At which share of V replaced by Zr does the volume per atom of V (bcc) reach 23.019 Å³, within 0.500 Å³? Calculations with PBE in VASP can answer this. Runs were possible at a fixed set of settings only. These were 0, 25, 50, 75 and 100 %.

The first run is at 25 %. It gives 15.613 Å³.

This falls short of the target. A single run cannot show the trend, so we test 50 %. It gives 18.708 Å³.

A linear estimate puts the target at roughly 85 %. We try 75 %, the nearest setting, and get 20.894 Å³.

A linear estimate from the last two results points to about 99 %. We run the closest setting, 100 %, and get 22.826 Å³.

This is close enough to the target of 23.019 Å³. The search stops after four runs.